Among 12 crystals that contain boron, the search is for one with a minimum optical phonon frequency of 152.08 cm⁻¹ within 10.00 cm⁻¹, using r2SCAN calculations in the unnamed plane-wave code, one candidate at a time.

For each candidate, the bulk modulus is already known from earlier calculations:

```
candidate  structure  bulk modulus (GPa)
Li2YB2C       I4/mmm                79.8
AlGaBN3         P3m1               232.3
LuB2          P6/mmm               182.5
Ti2AlB      P6_3/mmc               116.9
InBPN           P3m1               137.2
BPO4             I-4                64.2
Zr2BC          P-3m1               192.9
B4PN3          P-43m               290.6
NiB             Cmcm               277.2
ZrB2          P6/mmm               243.0
GaBP2          P-4m2               118.5
HfB2          P6/mmm               256.9
```

For crystals that contain boron, earlier results point to a link: a higher bulk modulus usually comes with a higher minimum optical phonon frequency. The search uses this as a guide.

Starting with HfB2, the calculation gives 446.47 cm⁻¹. Too high. Next comes Li2YB2C, whose bulk modulus is lower, at 79.8 GPa, and its result is 152.30 cm⁻¹. Here the search stops, since this crystal meets the target within the tolerance.